**Matching a required minimum direct gap of AlGaIn2Sb4 (Pmm2) through the biaxial strain in the (001) plane**

The question was at which biaxial strain in the (001) plane AlGaIn2Sb4 (Pmm2) would have a minimum direct gap of 0.196 eV, to within 0.007 eV. Calculations with revTPSS in VASP were used to answer it. Before these calculations, all structures had been relaxed with PBEsol. We were able to run the calculations at -1, 0, +1 and +2 % and at no other settings.

A first run was made at 0 %. It gave 0.295 eV. The value was above the target. Since one run could not show the direction, a second run was made at +2 %, which gave 0.193 eV. The result was within the tolerance, and the search ended here after two runs. By interpolating between the runs, I estimated that exactly 0.196 eV would be reached at about +1.94 %.